This search looks for the share of As replaced by Sb at which the lattice parameter a of SnAs (rock salt) equals 5.850 Å, with a tolerance of 0.003 Å. The calculations are done with PBE in CP2K 2026.2. Only the settings 0, 3.7, 6.25 and 12.5 % can be computed.

Starting at 12.5 %, the calculation returns 5.887 Å. A value too high at the extreme setting leaves settings on one side only. Of these, 6.25 % comes next. Its result is 5.862 Å. A linear estimate from the last two results puts the target near 3.2 %. The closest setting available, 3.7 %, gives 5.851 Å. With the target at 5.850 Å, the result falls within the tolerance. The search therefore stops.